We look for the biaxial strain in the (100) plane at which MgZnO2 (P-4m2) has a volume per atom of 11.94 Å³. A deviation of up to 0.02 Å³ is accepted. Each run is an r2SCAN calculation with VASP. Only the settings -1.6, -0.8, 0, +0.8 and +1.6 % are available for runs.

The search begins at 0 %, with a result of 11.82 Å³.

So far the result is too low. From physics, stretching a crystal usually gives it more volume. The next setting is chosen on the side this points to. +0.8 % gives 11.93 Å³. This matches 11.94 Å³ within the tolerance. No further runs are needed.